Aim: find the pressure at which Sr2TaAlO6 (P4/mmm) has a lattice parameter c of 7.76 Å, within 0.01 Å. Calculations with MACE-MPA-0 in MACE 0.3.16. Only the following settings are open for runs: 0, 2, 4, 6 and 8 GPa.

Starting at 0 GPa, the result is 7.92 Å. So far the value is too high. The next run uses 4 GPa, chosen because pressure usually shortens the lattice parameters. It gives 7.83 Å.

From a linear estimate through the last two points, the target lies at about 7.1 GPa. The nearest setting available is 8 GPa, which gives 7.76 Å. That meets the target 7.76 Å within tolerance. Search stopped after three runs.